### Looking through crystals that contain oxygen for a given band gap

We want a crystal with a band gap of 5.79 eV, give or take 0.20 eV, from a set of 13 crystals that contain oxygen. Each candidate gets its own PBE calculation in CP2K. The structures come from an earlier relaxation with PBEsol. The candidates and their known mean atomic mass are as follows.

| candidate | structure | mean atomic mass (u) |
|---|---|---|
| Ba3Fe2SO5 | P4/mmm | 58 |
| ZrGe3O8 | Cmmm | 36 |
| LaGaO3 | cubic perovskite | 51 |
| LaMnO3 | cubic perovskite | 48 |
| WMoO5 | I4mm | 51 |
| LiAgCO3 | P2_1 | 29 |
| CdFePb2O4 | Pmmm | 81 |
| Ba2TiSnO6 | Pmm2 | 54 |
| CO2 | Pccn | 15 |
| TaInO2 | R-3m | 82 |
| ZnGeO3 | R3c | 37 |
| Li2NbOsO6 | R-3 | 39 |
| LiYO2 | P2_1/c | 32 |

The choice is guided by earlier results for crystals that contain oxygen. There, crystals with a higher mean atomic mass mostly had a smaller band gap.

1. For WMoO5, the first candidate, the calculation gives 0.00 eV.
2. That is below the target. A crystal with a lower mean atomic mass should help, so LiAgCO3 (29 u) is next, giving 1.96 eV.
3. That is too low, so next is a crystal with a lower mean atomic mass. This is CO2, at 15 u, and it gives 5.88 eV.

That fits the target of 5.79 eV. The crystal is found after three runs.